The aim was to find the pressure at which the density of states near the Fermi level of Ba2FePbO6 (Fm-3m) reached 0.20 states/eV per atom, within 0.01 states/eV per atom. Calculations with PBEsol in Quantum ESPRESSO 7.5 were used. Runs were possible only at 0, 3, 6, 9 and 12 GPa.

At 0 GPa, the first run gave 0.12 states/eV per atom.

Since the opening run sat at the edge of the available settings and came out too low, only one direction was left to search. 6 GPa followed and returned 0.20 states/eV per atom. That met the target of 0.20 states/eV per atom within the tolerance, which closed the search.